Target mean nearest-neighbour distance for GaSb (zinc blende) and the strain along [001] under uniaxial stress that gets there

For GaSb (zinc blende), at which strain along [001] under uniaxial stress does the mean nearest-neighbour distance come to 2.6587 Å within 0.0006 Å? This is settled by PBEsol calculations in GPAW. For reference, the available settings are 0, +1, +2 and +3 %, and no others.

Starting at +2 %, the result is 2.6543 Å. Current result too low. Physically, stretching a crystal usually moves its atoms apart. That points towards +3 %, which returns 2.6583 Å. That is near enough to 2.6587 Å. Search finished after two runs.